We looked for a crystal among 10 crystals that contain manganese whose formation energy is -2.6905 eV/atom, within 0.0900 eV/atom, calculating one candidate at a time using PBE in Quantum ESPRESSO 7.5. The table below gives the mean atomic mass of each candidate, which is known beforehand.

```
candidate           mean atomic mass (u)
VMnN2 (R-3m)                        33.5
MnCo2WP2 (Pmn2_1)                   69.8
Li2Mn3CuO8 (R-3m)                   26.4
LiMnF3 (R-3)                        23.8
MnFeCo6 (P4/mmm)                    58.0
MnCd5Te4Se2 (Cm)                   107.1
MnAl4CoNi4 (P4mm)                   45.7
MnZnF4 (Cmmm)                       32.7
Mn6SiGeC2 (P4/mmm)                  45.4
YMnBi2 (I4/mmm)                    140.5
```

Earlier data on crystals that contain manganese point the way here. Those with a higher mean atomic mass mostly show a higher formation energy. First in line is YMnBi2. Its formation energy is -0.2851 eV/atom. Too high, so we looked for a lower mean atomic mass. The choice is Mn6SiGeC2, whose mean atomic mass is 45.4 u, and the result is -0.1461 eV/atom. Here Mn6SiGeC2 moved the result away from the target, against expectation from the rule of thumb. The mean atomic mass alone does not settle it, and we go on. Since the value is too high, the next candidate should have a lower mean atomic mass. That is LiMnF3, at 23.8 u, and it yields -2.6395 eV/atom. The search is finished: this is the crystal that was sought, found after three runs.